Calculations with PBEsol in Quantum ESPRESSO are used to find the pressure for which ZnS (zinc blende) attains a transverse speed of sound of 2.803 km/s, to within 0.010 km/s. The settings considered here are restricted to 0, 2.5, 5, 7.5 and 10 GPa.

A first calculation at 0 GPa gives 2.859 km/s. Since the result at the outermost setting already exceeded the target, only settings on one side were left. The calculation was then repeated with 5 GPa, which gave 2.741 km/s. A linear estimate from the last two runs places the target near 2.4 GPa. The closest setting available is 2.5 GPa, and it yields 2.804 km/s. The target is thus reached within the tolerance, and the search was completed after three runs.